We look for the share of Ir replaced by Ag that brings the volume per atom of Mn3IrN (Pm-3m) to 12.53 Å³, allowing a tolerance of 0.05 Å³. The calculations use PBE in Quantum ESPRESSO. Calculations are available only at 0, 33.3, 66.7 and 100 %, so the answer has to be one of these settings.

Starting at 100 %, we find 12.85 Å³.

Too high at the outermost setting: the remaining candidates all lie on one side. Moving to 66.7 %, we obtain 12.54 Å³. That is close enough to 12.53 Å³, and the search stops after two runs.